Calculations with optB86b-vdW in VASP are used to find a suitable biaxial strain in the (0001) plane for Ge2TeS (R3m). The target is a strain normal to the plane of −1.5 %. The tolerance is 0.2 %. Only the settings -1.5, -0.75, +0.75 and +1.5 % are available for runs.

At −0.75 %, the first run gives 0.9 %. The value so far is too high. Since a crystal that is stretched in a plane usually gets thinner across it, the next setting is taken from the side this points to. That setting is +0.75 %. It gives −0.8 %.

The linear estimate through the two latest points is +1.37 %. Rounded to an available setting, this is +1.5 %. The calculation there gives −1.6 %. This meets the tolerance. The workflow ends the search.

Each run of the workflow has one row in the table below. The rows keep the order of the runs.

```
strain (%)  normal strain (%)
−0.75                     0.9
0.75                     −0.8
1.5                      −1.6
```